At which pressure does the minimum direct gap of ScAgSe2 (P-3m1) reach 0.82 eV, give or take 0.01 eV? Calculations with LDA in CP2K can answer that. The atomic positions and cell shapes come from an earlier relaxation with PBEsol. Only 0, 1, 2 and 3 GPa are available as settings for the runs.

At 0 GPa, the first calculation comes out at 0.91 eV. The opening run sat at one end of the range of settings, and its value was too high. With only one direction left to explore, we move to 2 GPa, which produces 0.83 eV. That is close enough, and the search ends.